## Target bulk modulus in crystals of four elements

Target: a bulk modulus of 74.7 GPa, within 9.0 GPa. Candidates: 14 crystals of four elements. Method: PET-MAD-S 1.6 in UPET, one candidate at a time.

The table lists the mean nearest-neighbour distance of each candidate from earlier calculations.

| candidate | mean nearest-neighbour distance (Å) |
|---|---|
| KLi2BN2 (I4/mmm) | 1.8557 |
| AlGa2In3Sb6 (Cm) | 2.7059 |
| Al3Ga2AsP4 (Cm) | 2.3735 |
| Mg4CuAu3Sn4 (P-43m) | 2.7154 |
| Bi2SeSI2 (Pmc2_1) | 2.8439 |
| TaNb2VN4 (Pmm2) | 2.1790 |
| Al3In2Sb2As3 (Cm) | 2.5462 |
| Zn3CdHgSe5 (Imm2) | 2.5038 |
| TiVSiGe (Pm) | 2.5287 |
| Al2GaSb2P (Cm) | 2.4777 |
| NbWSi3Ge (Pm) | 2.6297 |
| HfTiTaN3 (P3m1) | 2.1769 |
| Ti2Nb2CN3 (I4/mmm) | 2.1593 |
| Li2AlGaTe4 (I-4) | 2.6611 |

Among crystals of four elements, a larger mean nearest-neighbour distance mostly goes with a lower bulk modulus. Earlier results show this, and the search uses it.

The search begins with NbWSi3Ge, which gives 172.0 GPa. Too high. We pick a candidate with a larger mean nearest-neighbour distance, Bi2SeSI2 (2.8439 Å). The result is 12.6 GPa. Linear estimate: a mean nearest-neighbour distance of about 2.7605 Å. Nearest remaining candidate: Mg4CuAu3Sn4 (2.7154 Å). Result: 70.2 GPa. Mg4CuAu3Sn4 meets the target of 74.7 GPa, with 70.2 GPa. The search took three runs.